The question is at which biaxial strain in the (0001) plane the in-plane stress of Ta3Nb5N8 (P3m1) reaches -25.1 GPa, within 2.0 GPa. Calculations with PET-OMat-S in UPET answer it. Runs are available only at -3, -1.5, +1.5 and +3 %.

The first setting is +1.5 %. It gives 10.2 GPa. So far the result is too high. Because more stretching needs more tensile stress, the search moved to -1.5 %. That run gave -11.6 GPa.

A linear estimate from the last two runs puts the target near -3.4 %. The closest setting is -3 %, which gives -24.3 GPa. No further runs are needed. The tolerance is met.